We determine at what biaxial strain in the (110) plane the in-plane stress of SrCaRu2O6 (I-42m) comes to 2.9 GPa within a tolerance of 0.6 GPa. The calculations are carried out with SevenNet-l3i5 in SevenNet 0.13.0. Only the settings -2, -1, +1 and +2 % are admissible in the runs, which means that the search proceeds over these values alone.

At -2 %, the starting point of the search, the result is -5.2 GPa. As the current result is too low and more stretching needs more tensile stress, the search continues on the side this indicates, with +1 %. That run gives 2.9 GPa. This lies within the tolerance around the target of 2.9 GPa, so the search ends here after two runs.